We want to find, among 13 crystals of three elements, one with a Young's modulus of 62.3 GPa give or take 1.0 GPa. Each candidate is calculated in turn using LAMMPS with Stillinger-Weber. The table below lists the mean nearest-neighbour distance of each candidate, taken from earlier calculations.

| candidate | structure | mean nearest-neighbour distance (Å) |
|---|---|---|
| CdHg5S6 | P31m | 2.533 |
| Cd5Hg2S7 | R3m | 2.528 |
| Zn3TeS2 | I-4m2 | 2.420 |
| Zn6TeSe5 | P3m1 | 2.469 |
| Cd5Te2S3 | I-4m2 | 2.619 |
| CdHg4S5 | R3m | 2.533 |
| Zn7HgSe8 | Pm | 2.460 |
| Hg4SeS3 | Cm | 2.547 |
| Zn5Te3S2 | R3m | 2.474 |
| Hg8SeS7 | P3m1 | 2.541 |
| ZnHgS2 | Pmn2_1 | 2.394 |
| Zn6SeS5 | P-4m2 | 2.356 |
| Hg3SeS2 | Cm | 2.551 |

Earlier results for crystals of three elements show that those with a larger mean nearest-neighbour distance mostly have a lower Young's modulus. This guides which candidate to try next.

1. Our first calculation is for Zn3TeS2, with a result of 78.7 GPa.
2. Above target. Going to a larger mean nearest-neighbour distance, we calculate Hg8SeS7 (2.541 Å) and get 62.9 GPa.

That matches 62.3 GPa within the tolerance, so this crystal is the one, found after two runs.